**Finding the uniaxial strain along z that gives a target volume per atom for Cu3N (Pm-3m)**

Calculations with LDA in the unnamed code were used to find the uniaxial strain along z at which the volume per atom of Cu3N (Pm-3m) is 12.97 Å³, within 0.02 Å³. There are no runs outside 0, +0.6, +1.2, +1.8 and +2.4 %, so intermediate settings cannot be checked.

At 0 % the result is 12.88 Å³. Current result: too low. Stretching a crystal usually gives it more volume, so the correction points one way, and +1.2 % is the next run. It gives 13.03 Å³. A straight line through the last two runs hits the target at about +0.72 %. The nearest available setting is +0.6 %, which gives 12.96 Å³. That is within the tolerance of the target, so the search stops here after three runs.